Finding which of the films that contain carbon reach a wanted electron affinity

The question is which of 10 films that contain carbon has an electron affinity within 0.08 eV of 2.96 eV. Calculations with PBEsol in CP2K 2026.2 are made for one candidate after another. Structural relaxation preceded these calculations and was done with r2SCAN.

The band gap of each candidate is known from earlier calculations. The following table lists these values.

| candidate | crystal structure | film | band gap (eV) |
|---|---|---|---|
| Li2CN2(100) | I4/mmm | 7.3 Å | 3.721 |
| Si2GeSnC2(100) | I-4m2 | 3.5 Å | 0.425 |
| Ba2Li2CS(11-20) | P-6m2 | 6.2 Å | 0.279 |
| BaMgC2O6(11-20) | R-3m | 5.0 Å | 3.906 |
| NbSi3C4(11-20) | R3m | 6.3 Å | 0.255 |
| LiBC(11-20) | P6_3/mmc | 6.9 Å | 1.030 |
| LiHC2O2(010) | P-1 | 4.7 Å | 2.821 |
| RbSrCO3F(11-20) | P-6m2 | 13.2 Å | 3.633 |
| KSeCN(010) | Pbcm | 10.0 Å | 3.564 |
| YCN(010) | C2/m | 5.6 Å | 0.270 |

The choice of candidates rests on earlier results for films that contain carbon. In these, the electron affinity is mostly smaller where the band gap is larger. The first candidate is LiHC2O2(010). Its electron affinity comes out as 3.37 eV. Since the result lies above the target, a crystal with a larger band gap is taken next: RbSrCO3F(11-20), at 3.633 eV, which gives 1.60 eV. A result that is too low calls for a smaller band gap. The candidate KSeCN(010) has 3.564 eV. It yields 1.91 eV. The search ended after three runs without a match. The results so far and the rule that guided the search place the wanted crystal at a band gap between 2.821 eV and 3.564 eV. None of the untried candidates has a band gap in that interval. The closest result was that of LiHC2O2(010), at 3.37 eV.